## Screening crystals that contain aluminium for a given band gap

Among 11 crystals that contain aluminium, we look for a band gap of 3.08 eV, within 0.10 eV. The band gap of each candidate is calculated in turn, with r2SCAN+rVV10 in VASP 6.6.1. The structures used here had already been relaxed with another method, rVV10.

Here are the candidates together with their known mean atomic mass.

\begin{tabular}{lrr}
\hline
candidate & structure & mean atomic mass (u) \\
\hline
AlB3N4 & P-6m2 & 14 \\
AlB5N6 & P-6m2 & 14 \\
AlB3N4 & Amm2 & 14 \\
AlGaBN3 & P-3m1 & 25 \\
AlGe2SbTe5 & P3m1 & 104 \\
Al5InSbN5 & P3m1 & 37 \\
AlBN2 & Pmma & 16 \\
Al2AsI & Cm & 64 \\
AlBN2 & P-6m2 & 16 \\
Al4Ga2As3I3 & Cm & 71 \\
YAlBN3 & P-3m1 & 28 \\
\hline
\end{tabular}

Earlier results for crystals that contain aluminium suggest a trend: a higher mean atomic mass usually comes with a smaller band gap. The choice of candidates follows this trend.

Our first calculation is for AlGe2SbTe5, with a result of 0.00 eV.

Too low. We therefore choose Al5InSbN5, with a lower mean atomic mass of 37 u, and obtain 0.00 eV.

That is too low, so we turn to a crystal with a lower mean atomic mass: AlB3N4 (P-6m2), with 14 u. It gives 3.03 eV.

So this crystal fits the target within the tolerance, and we stop here.